### Which of the crystals that contain zirconium comes closest to a target effective electron mass?

The task is to find, among 10 crystals that contain zirconium, one whose effective electron mass is 0.27 mₑ to within 0.03 mₑ. Each candidate is calculated in turn with PBE in VASP.

From earlier calculations we already know the band gap of every candidate. These values are collected in the following table.

```
candidate,structure,band gap (eV)
ZrGe2SnO6,P4/mmm,1.53
ZrSeS,I2_12_12_1,1.75
ZrHfO4,P2_12_12,4.32
ZrCdO3,R3c,2.50
ZrHf2SiSe8,Cm,0.65
ZrSi5N8,R-3m,1.59
Zr3N4,Fd-3m,0.61
ZrZnCu2S4,I-4,1.08
ZrSi2SnO8,P1,3.32
Li2ZrAlBO6,R3m,3.14
```

For crystals that contain zirconium, earlier results suggest that the effective electron mass tends to be larger when the band gap is larger. We let this guide the search. A calculation for Li2ZrAlBO6 comes first and yields 0.57 mₑ. This is too high, so we turn to a crystal with a smaller band gap: ZrCdO3, with 2.50 eV. It gives 0.41 mₑ. Drawing a straight line through the last two points, we expect the target near a band gap of 1.94 eV. The closest remaining candidate is ZrSeS, at 1.75 eV, which yields 0.97 mₑ. This goes against our rule of thumb: ZrSeS lies further from the target. Clearly the band gap does not decide everything, and the search goes on. Since the value is too high, we look for a smaller band gap. ZrHf2SiSe8, at 0.65 eV, gives 0.40 mₑ. The result is above the target. The next candidate should have a smaller band gap, so we take Zr3N4 (0.61 eV) and obtain 0.26 mₑ. Since this crystal meets the target, the search is finished after five runs.